The question here is at which share of Te replaced by Se the mean nearest-neighbour distance of ZnCu2GeTe4 (I-4) reaches 2.5158 Å, within 0.0200 Å. I answer it with calculations using PBEsol in the unnamed plane-wave code. The setup allows runs at 0, 25, 50, 75 and 100 %, with no settings in between or beyond these.

The run at 0 % comes out at 2.5559 Å. The starting point was the extreme setting, and the value it produced was too high. Because no setting lies further out, the remaining candidates are all on one side. Running 25 % gives 2.4554 Å. The available settings do not allow a result within the tolerance of the target. The two neighbours 0 % and 25 % bracket the target of 2.5158 Å, but both miss it. The better of them is 0 %, with 2.5559 Å. Drawing a straight line between their results, the target is reached at about 10 %.